Which of 12 films that contain oxygen has an ionisation energy of 5.34 eV, within 0.10 eV, is determined by calculating the ionisation energy of one candidate at a time with PBE+U in SIESTA 5.4.2. Before these calculations, all structures were relaxed with PBE.

For each candidate, the band gap from earlier calculations is given in the following table.

```
candidate	crystal structure	film	band gap (eV)
Mg2Ti3O8(100)	C2/m	9.7 Å	3.495
SrTiO3(100)	I4/mcm	8.3 Å	2.748
TiZnO3(010)	Pna2_1	7.6 Å	3.173
Li2VO3(010)	Cc	4.2 Å	1.437
MgTiO3(100)	C2/m	12.7 Å	3.630
TiGe2O6(001)	C2	17.6 Å	3.873
NaCuO2(100)	C2/m	5.7 Å	0.825
MgCoO2(100)	Pmn2_1	9.8 Å	1.379
ZrTiO4(100)	Pmn2_1	3.9 Å	4.252
HfTiO4(100)	C2/m	18.3 Å	2.413
Sr2HfTiO6(100)	I4/m	5.7 Å	3.788
V2Mn2O7(110)	C2/m	15.3 Å	1.301
```

For films that contain oxygen, earlier results indicate that the ionisation energy is mostly higher where the band gap is larger. This trend is used to select the next candidate.

For the first candidate, Li2VO3(010), the ionisation energy comes out as 3.88 eV. This is below the target, so a crystal with a larger band gap is taken next: SrTiO3(100), with a band gap of 2.748 eV. It gives 5.79 eV. A straight line through the last two results places the target at a band gap of about 2.439 eV. Of the remaining candidates, HfTiO4(100) comes closest, at 2.413 eV, and gives 5.36 eV. This lies within the tolerance, which identifies this crystal as the one sought.